**Selecting from crystals of space group Pm by target maximum zone-centre phonon frequency without LO shift**

Among 10 crystals of space group Pm, the task is to find a crystal whose maximum zone-centre phonon frequency without LO shift is 886.08 cm⁻¹ to within 30.00 cm⁻¹. The maximum zone-centre phonon frequency without LO shift is calculated with PBEsol, in VASP 6.6.1, candidate by candidate.

Below is the mean nearest-neighbour distance of each candidate, taken from earlier calculations.

| candidate | mean nearest-neighbour distance (Å) |
|---|---|
| Al2Ga2SbN3 | 2.0102 |
| GeSnS2 | 2.4941 |
| TaNbO5 | 1.9231 |
| GeSnTe2 | 2.9164 |
| Co2NiPtSi4 | 2.2837 |
| ZnBe3O4 | 1.6773 |
| MgBe3O4 | 1.6678 |
| GeSnSe2 | 2.7011 |
| Ag2H2SeO | 1.5657 |
| In4TeSeS2 | 2.6004 |

Among crystals of space group Pm, a larger mean nearest-neighbour distance has mostly gone with a lower maximum zone-centre phonon frequency without LO shift in earlier results. The choice follows this.

First comes Al2Ga2SbN3. Its maximum zone-centre phonon frequency without LO shift is 812.23 cm⁻¹.

Below target. Next is ZnBe3O4, whose mean nearest-neighbour distance is smaller, at 1.6773 Å. It returns 871.50 cm⁻¹.

The result for ZnBe3O4, 871.50 cm⁻¹, meets the target of 886.08 cm⁻¹.